The thickness of a film with (110) faces at which NbP (I4_1md) attains a prescribed surface energy

Calculations with LDA, carried out in Quantum ESPRESSO 7.5, are used to find the thickness of a film with (110) faces at which NbP (I4_1md) has a surface energy of 2.647 J/m², to within 0.003 J/m². At settings other than 3.5, 5.8, 8.2 and 10.5 Å, no runs could be done.

Starting at 3.5 Å, one obtains 2.551 J/m². The value from the first run is too low, and that run used the extreme setting. Accordingly, the search continues on the one remaining side with 8.2 Å, which gives 2.638 J/m². The direction was correct, the step too small. Continuing to 10.5 Å gives 2.646 J/m². The result therefore agrees with the target of 2.647 J/m² within the tolerance, and no further run is needed.

The runs are summarized below in the order in which they were performed.

```json
[
  {"thickness (Å)": 3.5, "surface energy (J/m²)": 2.551},
  {"thickness (Å)": 8.2, "surface energy (J/m²)": 2.638},
  {"thickness (Å)": 10.5, "surface energy (J/m²)": 2.646}
]
```